# Finding the biaxial strain in the (001) plane that gives TiMoN2 (Imm2) a target Poisson's ratio

The aim of this search is to find the biaxial strain in the (001) plane at which the Poisson's ratio of TiMoN2 (Imm2) reaches 0.204, within 0.001. Each run is a PBEsol calculation in Quantum ESPRESSO. No run can be made at settings other than -2.4, -1.6, -0.8 and 0 %.

The search starts at -2.4 %, where the result is 0.217. The first run used the setting at one end of the available range, and its result was too high. Only settings on one side of it remain, so the next run uses -0.8 %, which gives 0.207. The last two results define a straight line that reaches the target at about -0.32 %. Since the closest setting available is 0 %, the next run uses it and gives 0.202. The target of 0.204 lies between the results for -0.8 % and 0 %, which are neighbouring settings, but neither result is within the tolerance. The closest is 0 %, with 0.202. A straight line between the two results reaches the target at about -0.32 %.